At what strain along [001] under uniaxial stress does the transverse strain of Al6Cu3Pt (Pm) reach 0.232 %, within 0.050 %? Calculations with PET-MAD-S 1.6 in UPET answer this. No setting other than -2, -1, +1 and +2 % is open for a run.

The first calculation is done at +2 %. It gives -0.435 %. So far the result is too low. Since a crystal that is stretched in one direction usually shrinks across it, the search moves to -1 %. The value there is 0.232 %. The result meets the target within the tolerance. No further runs are needed.